Using MACE-MPA-0 in MACE, we calculate the shear modulus of 10 crystals that contain arsenic one at a time until one comes to 25.6 GPa, within 3.0 GPa. From earlier calculations, the formation energy of each candidate is already known, and the table below lists these values.

```
candidate    structure  formation energy (eV/atom)
VMnAsP            P3m1                       −0.50
Li2AlAuAs2         R3m                       −0.44
In2AsP            Ima2                       −0.24
Nb2AsP              Cc                       −0.81
Ga3SbAsP          Imm2                       −0.28
Al2Ga4As5P          P1                       −0.41
Al3InSbAs2P       Pmm2                       −0.35
GaIn3SbAs3        Pmm2                       −0.21
In5As4P          I-4m2                       −0.24
Si2AsP3O14          P1                       −2.20
```

For crystals that contain arsenic, earlier results suggest that the shear modulus is mostly lower where the formation energy is higher. We let this guide the search.

1. Our first choice is VMnAsP. Its shear modulus is 86.6 GPa.
2. That is too high, so next comes a crystal with a higher formation energy: GaIn3SbAs3, whose formation energy is −0.21 eV/atom. It gives 20.9 GPa.
3. Since this falls short, the next candidate should have a lower formation energy. We take Ga3SbAsP, with −0.28 eV/atom, and get 32.1 GPa.
4. To bring the result down, we choose In2AsP, whose formation energy is higher at −0.24 eV/atom. The calculation gives 24.3 GPa.

This is the crystal we were looking for, and the search ends here.